### Finding a wanted electronic permittivity within crystals that contain lithium

The aim was to find which of 12 crystals that contain lithium had an electronic permittivity of 5.972, within 0.100. The electronic permittivity was calculated for one candidate at a time with PBEsol in VASP. Earlier calculations had already given the minimum direct gap for every candidate. These values are shown in the table.

```
candidate      structure  minimum direct gap (eV)
KLiTe           P6_3/mmc                      2.4
Li4SiO4             Cmcm                      5.3
Na3LiAl4O8            C2                      3.8
Li6PIO5            F-43m                      5.3
LiHS              Pmc2_1                      3.3
Li2S        antifluorite                      4.2
NaLiHfMoO6            R3                      2.3
Li2WO4            spinel                      4.7
LiI            rock salt                      4.4
CsLiTa2O6         P4/mmm                      2.0
Li3ClO             Pm-3m                      4.7
LiC                 Immm                      3.5
```

Among crystals that contain lithium, a larger minimum direct gap had mostly gone with a lower electronic permittivity in earlier results. The search used this as a guide, within crystals that contain lithium only.

For Li4SiO4, the first candidate, the result was 2.779. Too low. A smaller minimum direct gap was sought, and CsLiTa2O6, at 2.0 eV, gave 5.912. This was the crystal sought, and the search for 5.972 ended after two runs.